Using GPAW 26.7.0 and PBE, a series of runs was performed on CoSi2 (fluorite) to locate the share of Co replaced by Ru at which its density of states near the Fermi level equals 0.40 states/eV per atom within 0.01 states/eV per atom. The geometries were taken from an earlier relaxation performed with PBEsol. The setting may take the values 0, 25, 50, 75 and 100 % and no others.

A first calculation at 100 % gives a value of 0.63 states/eV per atom. With the first run at the outermost setting and its value too high, only settings on the opposite side are left to consider. The next run, at 50 %, gives 0.43 states/eV per atom. Continuing beyond the last setting to 25 % gives 0.40 states/eV per atom, as the previous step had not gone far enough. As this lies within the tolerance around the target value, 0.40 states/eV per atom, the search stops here after three runs.